### Selecting among films with (11-20) faces by density of states near the Fermi level

The task is to find a crystal with a density of states near the Fermi level of 0.39 states/eV per atom, within 0.03 states/eV per atom, among 14 films with (11-20) faces. Each candidate is calculated separately with PBEsol in the unnamed plane-wave code. The mean nearest-neighbour distance of each candidate has been calculated before. The table that follows reports these results.

\begin{tabular}{lrrr}
\hline
candidate & crystal structure & film & mean nearest-neighbour distance (Å) \\
\hline
TaNbC(11-20) & P3m1 & 7.8 Å & 2.1106 \\
ScIn3C3(11-20) & P-6m2 & 9.5 Å & 2.1486 \\
Al3Co3Cu3Ir(11-20) & – & 8 Å, Co at the surface & 2.3702 \\
TiNbCN(11-20) & R3m & 6.1 Å & 2.0385 \\
TiAlO3(11-20) & R3c & 9.9 Å & 1.8678 \\
FeCo6(11-20) & R-3m & 6.1 Å & 2.3634 \\
TaNb3C4(11-20) & R-3m & 7.9 Å & 2.1396 \\
Th3In4Hg2(11-20) & – & 7 Å, In at the surface & 3.0158 \\
VGe2(11-20) & P6\_222 & 4.0 Å & 2.4650 \\
HfNb2(11-20) & P-3m1 & 7.1 Å & 2.7938 \\
MoP(11-20) & WC type & 6.4 Å & 2.3907 \\
TiWC2(11-20) & R-3m & 4.6 Å & 2.0792 \\
CoCu2Ag(11-20) & P-6m2 & 7.8 Å & 2.4325 \\
Ni2SbAs(11-20) & P-6m2 & 7.5 Å & 2.3882 \\
\hline
\end{tabular}

For films with (11-20) faces, previous results link the two properties. A larger mean nearest-neighbour distance usually comes with a higher density of states near the Fermi level. This guides the choice.

1. Starting with Al3Co3Cu3Ir(11-20), we obtain 0.73 states/eV per atom.
2. The value lies above the target. A smaller mean nearest-neighbour distance is called for, and TiNbCN(11-20), at 2.0385 Å, gives 0.45 states/eV per atom.
3. A straight line through the last two results puts the target at a mean nearest-neighbour distance of about 1.9674 Å. Among the remaining candidates, TiAlO3(11-20) comes nearest with 1.8678 Å, and it gives 0.40 states/eV per atom.

The result falls within the tolerance around the target. This crystal is therefore the one looked for, found after three runs.